For Cu4ICl3 (P-43m), a density of 4.760 g/cm³ is wanted, within 0.006 g/cm³. The biaxial strain in the (111) plane that gives it is found from optB88-vdW calculations in VASP. The runs are limited to -3, -2, -1 and 0 %.

First, 0 % is tried. It gives 4.676 g/cm³. The present value is too low. The side to search is set by a known relation: stretching a crystal usually lowers its density. Accordingly -1 % is used. It yields 4.717 g/cm³.

A straight line through the last two results points to about -2.0 %. The closest available setting, -2 %, gives 4.757 g/cm³. The result is close enough to 4.760 g/cm³, and the search is complete.

All runs described above are listed below in the order in which they were made.

| strain (%) | density (g/cm³) |
|---|---|
| 0 | 4.676 |
| -1 | 4.717 |
| -2 | 4.757 |